The aim is to find the strain along a shortest lattice vector under uniaxial stress at which the ionisation energy of GeSnSe2S2 (single layer) reaches 6.629 eV, within 0.020 eV. Calculations with HSEsol in VASP 6.6.1 are used to answer this. The calculations used crystal structures that had been relaxed beforehand with r2SCAN. At settings other than -2.4, -1.2, 0, +1.2 and +2.4 %, no runs could be done.

The first run, at 0 %, gives 6.538 eV. Too low so far, and with only one run the direction is not known. A second run at +2.4 % gives 6.735 eV. A linear estimate from the last two runs puts the target at about +1.1 %, so the next run is at +1.2 %, the nearest setting available. It gives 6.641 eV. The result lies close enough to 6.629 eV to count as a match, and the search stopped here.